### Selecting among crystals of space group Cm by density

The aim is to identify one of 9 crystals of space group Cm with a density of 4.586 g/cm³, accurate to 0.090 g/cm³, and PET-MAD-S 1.6 calculations in UPET are carried out candidate by candidate. Each candidate's mean atomic mass, known from the outset, is collected in the table that follows.

| candidate | mean atomic mass (u) |
|---|---|
| Al2In4SbAs5 | 84.13 |
| Al8GaInAs10 | 57.48 |
| Ga3In3Sb2As4 | 91.40 |
| CdHg4Te4S | 145.72 |
| Ba2Sn2N3F3 | 61.11 |
| GaIn5P6 | 69.14 |
| Ge3Sb2Te3S3 | 85.49 |
| Si7Ge3Sn2 | 54.33 |
| YGaIn4N6 | 58.50 |

Earlier results for crystals of space group Cm show that those with a higher mean atomic mass mostly have a higher density, and this trend guided the choice of candidates. The first calculation, for Ga3In3Sb2As4, returns 5.497 g/cm³. Too high a result leads next to GaIn5P6, whose mean atomic mass of 69.14 u is lower, and the calculation gives 4.641 g/cm³. This crystal is therefore the one that was sought, and the search ended there.